Finding the pressure that gives Li2HfF6 (P-31m) the wanted lattice parameter c

The goal is a lattice parameter c of 4.51 Å for Li2HfF6 (P-31m), within 0.01 Å. We change the pressure and calculate the lattice parameter c with r2SCAN, using the unnamed code. Only the settings 0, 3, 6 and 9 GPa can be used for the runs.

First we calculate at 0 GPa. This gives 4.62 Å.
With 3 GPa we get 4.58 Å. We chose this setting because the last value was too high and pressure usually shortens the lattice parameters.
We draw a straight line through the last two results. It meets the target at about 8.3 GPa. We run at 9 GPa, the closest setting we have, and get 4.51 Å.
The result is within the tolerance. The search is done.

The following table gives each run from the steps above, in the order they were made.

```json
[
  {"pressure (GPa)": 0, "c (Å)": 4.62},
  {"pressure (GPa)": 3, "c (Å)": 4.58},
  {"pressure (GPa)": 9, "c (Å)": 4.51}
]
```